It is to be determined at which share of Al replaced by Ga the maximum zone-centre vibration frequency of Al3InO6 (R3) reaches 678 cm⁻¹, within 2 cm⁻¹. This is answered by calculations with PBEsol in the unnamed code. Only the settings 0, 33.3, 66.7 and 100 % are available for runs.

The first run is made at 100 % and gives 650 cm⁻¹.

The first run was made at the extreme setting of the range, and the value obtained there was too low. Only settings on one side remain, so 33.3 % is run next. It gives 678 cm⁻¹.

This is within the tolerance around the target of 678 cm⁻¹, and the search is ended after two runs.